Finding the biaxial strain in the (100) plane that gives P2Se5 (Fdd2) the wanted density

This part looks for the biaxial strain in the (100) plane that gives P2Se5 (Fdd2) a density of 3.84 g/cm³, within 0.01 g/cm³. All runs use PBEsol in VASP 6.6.1. The workflow supports runs at -2.4, -1.2, 0, +1.2 and +2.4 % and at no other settings.

We start at −1.2 %, which gives 3.92 g/cm³. With the value too high at this point, the physics helps: stretching a crystal usually lowers its density. Following that, the next setting is +1.2 %, which gave 3.77 g/cm³. Following a straight line through the last two runs, the target falls at about +0.1 %. So the next run is at 0 %, the nearest available setting, giving 3.84 g/cm³. We have our answer: 0 %, with a result of 3.84 g/cm³. That took three runs.